The share of Ge replaced by Hf that gives Ge3SnO8 (P2) a chosen band gap

Here, PBEsol calculations in VASP locate the share of Ge replaced by Hf that gives Ge3SnO8 (P2) a band gap of 1.563 eV to within 0.100 eV. Only the settings 0, 33.3, 66.7 and 100 % are available for this search.

A first run at 100 % returns 3.725 eV. The first result, from a setting at the end of the range, lies above the target. The remaining settings all lie on one side, and the search picks 66.7 % from them. This run returns 3.027 eV.

The step went the right way and stopped short, so the run at 33.3 %, further along, follows and gives 2.308 eV. The value moved toward the target without reaching it. A run further on, at 0 %, gives 1.616 eV. The value falls within the tolerance of the target, which ends the search.